I searched 8 crystals of space group P4/nmm for one with an elastic constant C33 of 50.1 GPa, allowing 6.0 GPa either way. The elastic constant C33 of each candidate came from a separate MACE-MPA-0+D3(BJ) calculation in MACE 0.3.16. Here is the volume per atom of each candidate, taken from earlier calculations:

| candidate | volume per atom (Å³) |
|---|---|
| LuBiS2O | 20.576 |
| Na2InH4ClO4 | 13.479 |
| LaIO | 25.346 |
| ZrSiSe | 17.814 |
| ZrSiS | 16.293 |
| ZrSiTe | 20.364 |
| YIO | 23.889 |
| NaLiTe | 23.409 |

The choice is guided by earlier results for crystals of space group P4/nmm: in those, a larger volume per atom mostly came with a lower elastic constant C33. The search begins with YIO. Its elastic constant C33 is 24.1 GPa. The result is below the target. I therefore moved to a crystal with a smaller volume per atom, namely NaLiTe (23.409 Å³), which gives 47.6 GPa. This crystal is the answer, since its result is within the tolerance of the target.